This entry searches 12 crystals that contain selenium for one with an effective electron mass of 0.68 mₑ, within 0.02 mₑ. Candidates are calculated one by one with optB86b-vdW in VASP 6.6.1. Structures were relaxed with PBE+D3(BJ) before these calculations. The table below gives the band gap of every candidate. These values come from earlier calculations.

| candidate | structure | band gap (eV) |
|---|---|---|
| WSeS | R3m | 0.82 |
| W2TeSe3 | P2_1/m | 0.66 |
| Ga3InSe4 | P3m1 | 0.48 |
| Al4Se3S | P3m1 | 1.24 |
| MoSeS | R3m | 0.67 |
| MoTeSe | P6_3mc | 0.54 |
| In2SeS | P-3m1 | 0.51 |
| ZrHf3Se2S6 | Pm | 0.56 |
| YBiSe2S | R3m | 1.18 |
| Ga3InSe3S | P3m1 | 0.68 |
| Ga4Se3S | P3m1 | 0.83 |
| In4Se3S | P3m1 | 0.32 |

Earlier results for crystals that contain selenium show that a larger band gap mostly goes with a larger effective electron mass. This guides the choice.

1. Run 1 is ZrHf3Se2S6. Its effective electron mass comes out as 0.47 mₑ.
2. That is too low. So the next candidate has a larger band gap: WSeS, with 0.82 eV. It gives 0.49 mₑ.
3. Too low, so the search moves to a larger band gap. YBiSe2S has 1.18 eV and gives 0.27 mₑ.
4. YBiSe2S goes against the rule of thumb. Its result is further from the target. The band gap alone does not decide. The search continues. To raise the value, a candidate with a larger band gap was selected. Al4Se3S, with 1.24 eV, gave 0.69 mₑ.

That matches 0.68 mₑ. Search done after four runs.